Looking through crystals of space group C222 for the right density

Among 15 crystals of space group C222, I looked for one with a density of 5.82 g/cm³, within 0.10 g/cm³, calculating one at a time with MACE-MPA-0 in MACE. Here are the known values of the mean atomic mass for all the candidates.

| candidate | mean atomic mass (u) |
|---|---|
| HfVGe2O8 | 41.89 |
| CoCuSn8 | 107.22 |
| NiSn8Sb | 113.01 |
| AgPdSn8 | 116.40 |
| Ti2TaCo6 | 70.03 |
| Al4Ni2W3 | 86.31 |
| Al8CoNiIr2 | 59.83 |
| CoAuSn8 | 120.56 |
| Hf2TiGeO8 | 50.46 |
| CoAgSn8 | 111.65 |
| Hf2TiRuO8 | 52.83 |
| TiTa2Si6 | 64.25 |
| In8CuAg3 | 108.81 |
| CuSn8Sb | 113.50 |
| Al8Cu2PtRu | 53.26 |

Among crystals of space group C222, a higher mean atomic mass has mostly gone with a higher density in earlier results. That steered which candidate I picked next.

1. The first candidate was CoCuSn8, and its density came out as 7.58 g/cm³.
2. Since the result was too high, I moved to a crystal with a lower mean atomic mass, TiTa2Si6 (64.25 u), and got 7.44 g/cm³.
3. Too high, so I picked HfVGe2O8, whose mean atomic mass of 41.89 u is lower. Its result was 5.81 g/cm³.

This one fits, and the search ended after three runs.